The question is which of 17 crystals of two elements has a maximum zone-centre phonon frequency without LO shift of 289.6 cm⁻¹, within 40.0 cm⁻¹. The maximum zone-centre phonon frequency without LO shift is calculated with HISS in the unnamed plane-wave code, one candidate after the other. Each candidate's mean atomic mass is already known. It is listed below.

```json
[
  {"candidate": "SnS (Pnma)", "mean atomic mass (u)": 75.4},
  {"candidate": "NbTe (NiAs type)", "mean atomic mass (u)": 110.3},
  {"candidate": "Cu3N (ReO3 type)", "mean atomic mass (u)": 51.2},
  {"candidate": "FeCo (CsCl type)", "mean atomic mass (u)": 57.4},
  {"candidate": "MgO2 (Pa-3)", "mean atomic mass (u)": 18.8},
  {"candidate": "TiS (NiAs type)", "mean atomic mass (u)": 40.0},
  {"candidate": "Au5Sn (R32)", "mean atomic mass (u)": 183.9},
  {"candidate": "Al2Co (antifluorite)", "mean atomic mass (u)": 37.6},
  {"candidate": "CdO (wurtzite)", "mean atomic mass (u)": 64.2},
  {"candidate": "In2Pd (antifluorite)", "mean atomic mass (u)": 112.0},
  {"candidate": "In2Rh (antifluorite)", "mean atomic mass (u)": 110.8},
  {"candidate": "BN (zinc blende)", "mean atomic mass (u)": 12.4},
  {"candidate": "Cu2Ru (CdI2 type)", "mean atomic mass (u)": 76.1},
  {"candidate": "Zr3Ag (I4/mmm)", "mean atomic mass (u)": 95.4},
  {"candidate": "Zn2Si (antifluorite)", "mean atomic mass (u)": 52.9},
  {"candidate": "BiSb (R3m)", "mean atomic mass (u)": 165.4},
  {"candidate": "NbSe (NiAs type)", "mean atomic mass (u)": 85.9}
]
```

For crystals of two elements, earlier results link the two properties. Those with a higher mean atomic mass mostly have a lower maximum zone-centre phonon frequency without LO shift. The next candidate is chosen on this basis.

1. The first candidate is Cu2Ru. Its maximum zone-centre phonon frequency without LO shift comes out as 223.8 cm⁻¹.
2. This falls short. The next candidate, CdO, has a lower mean atomic mass of 64.2 u. Its result is 480.2 cm⁻¹.
3. A linear estimate from the last two results gives a mean atomic mass of about 73.0 u. The closest remaining candidate is SnS, at 75.4 u. The result is 311.3 cm⁻¹.

This crystal is the match. The search took three runs.